### Finding the share of Te replaced by Se at which MoTe2 (single layer) reaches a target band gap

We sought the share of Te replaced by Se at which the band gap of MoTe2 (single layer) reaches 1.31 eV, within 0.02 eV, using PBE calculations in GPAW 26.7.0. Only the settings 0, 33.3, 66.7, 83.3 and 100 % are accessible in the present set of runs.

Starting from 0 %, we obtain 1.08 eV.

33.3 % was tried next, because the first run, made at the end of the range of settings, gave a value that was too low and left candidates on one side only. It gave 1.20 eV.

From a straight line through the two most recent points, the target lies at roughly 64 %. At 66.7 %, the closest setting available, we obtain 1.30 eV.

Since this result is within the tolerance, no further runs were needed. In total, the search took three runs.